Finding the strain along [001] under uniaxial stress that gives Ga3AlAs4 (Amm2) a target volume per atom

Using tblite with GFN1-xTB, we search for the strain along [001] under uniaxial stress at which Ga3AlAs4 (Amm2) has a volume per atom of 23.251 Å³, to within 0.020 Å³. Runs can be done at -4.5, -3, -1.5 and 0 %, but not at any setting in between or beyond.

A first calculation at 0 % yields 23.410 Å³. Physics helps here: stretching a crystal usually gives it more volume. As the current value is too high, we move to -1.5 %. The result is 23.294 Å³. The last step went the right way but not far enough, so the next run is at -4.5 %, further on. It gives 23.107 Å³. The runs at -4.5 % and -1.5 % fall on either side of the target. A run at -3 %, in between, gives 23.198 Å³. The search ends without a match. The neighbouring settings -3 % and -1.5 % give results on either side of 23.251 Å³, and neither falls within the tolerance. Closest is -1.5 %, at 23.294 Å³. Drawing a straight line between them puts the target at roughly -2.2 %.